The target is a lattice parameter b of 11.257 Å for LaNbO4 (C2/c), with an accepted deviation of 0.020 Å. The required pressure is found from a series of PBEsol calculations in VASP 6.6.1. No setting other than 0, 4, 8 and 12 GPa can be used in a run.

The initial setting is 8 GPa, for which the calculation gives 11.103 Å. Because pressure usually shortens the lattice parameters and the current value is too low, 0 GPa is chosen for the next run. It yields 11.408 Å. From a linear estimate based on the last two results, the target is expected near 4.0 GPa. The closest setting that can be used is 4 GPa, where 11.245 Å is obtained. The search therefore ends, the target of 11.257 Å having been reached within the tolerance after three runs.